**Which biaxial strain in the (0001) plane gives Si4Sn (R3m) the mean nearest-neighbour distance we want**

Using PBEsol in the unnamed code, we look for the biaxial strain in the (0001) plane at which Si4Sn (R3m) reaches a mean nearest-neighbour distance of 2.4081 Å, allowing 0.0020 Å either way. The available settings are -2.4, -1.2, 0, +1.2 and +2.4 %, and no others can be run.

Our first run is at 0 %, with a result of 2.3927 Å. So far the result is too low. The physics helps here: stretching a crystal usually moves its atoms apart. Following that, we go to +2.4 %, which gives 2.4091 Å. This is close enough to the target of 2.4081 Å, which ends the search after two runs. For reference, interpolation between the runs gives about +2.25 % for exactly 2.4081 Å.